# Adjusting pressure to set the band gap of FePdAs2Se2 (P2_1)

The aim is to find the pressure at which the band gap of FePdAs2Se2 (P2_1) equals 1.71 eV to within 0.01 eV. Calculations were performed with PBE0 in VASP 6.6.1. The structures used in these calculations had previously been relaxed with PBEsol. Calculations are available only at 0, 2.5, 5, 7.5 and 10 GPa.

A first run was made at 0 GPa. It gives 1.65 eV. An end setting was used first and its value is too low. Only one side is left to search, and 5 GPa comes next, with 1.71 eV. This value lies within the tolerance of the target, and the search stops here.